## Band gap of ZrHfCl8 (P2) as a function of pressure

Target: a band gap of 3.02 eV ± 0.03 eV for ZrHfCl8 (P2). Setting varied: pressure. Method: vdW-DF-cx in SIESTA. Runs are available only at 0, 2, 4 and 8 GPa.

At 0 GPa, the starting point, the result is 3.45 eV.

With the first run at an end of the range and its result too high, the remaining candidates lie on one side. 4 GPa is run next and gives 3.03 eV.

The result matches the target of 3.02 eV within the tolerance, so the search stops after two runs.